Si9C (Cm): the strain along [001] under uniaxial stress that gives a volume per atom of 17.827 Å³ within 0.020 Å³ is sought. Each run uses SevenNet-0 in SevenNet 0.13.0. The grid of settings is fixed at -3.6, -2.4, -1.2 and 0 %, so every run has to use one of these.

The first calculation, at 0 %, returns 17.965 Å³. As stretching a crystal usually gives it more volume, a value that is too high calls for a step toward -1.2 %. That run gives 17.872 Å³. Continuing past the last setting, -2.4 % gives 17.776 Å³. The search ends without a match. The target of 17.827 Å³ falls between the results for -2.4 % and -1.2 %, two neighbouring settings, and both miss the tolerance. -1.2 % comes closest, with 17.872 Å³. Linear interpolation puts the target near -1.8 %.